Stillinger-Weber calculations in LAMMPS are used to find the biaxial strain in the (001) plane that gives ZnCd3S4 (Pm) a mean nearest-neighbour distance of 2.435 Å. A result within 0.001 Å counts as a match. The choice of setting is limited to -1, -0.5, 0, +0.5 and +1 %.

The first calculation is done at 0 %. It gives 2.444 Å.

A value that is too high calls for a change of setting. It is known that stretching a crystal usually moves its atoms apart. This points to -1 %. With -1 %, the value is 2.434 Å.

This is within the tolerance of the target. The search ends.

Interpolating between runs gives about -0.900 % for exactly 2.435 Å.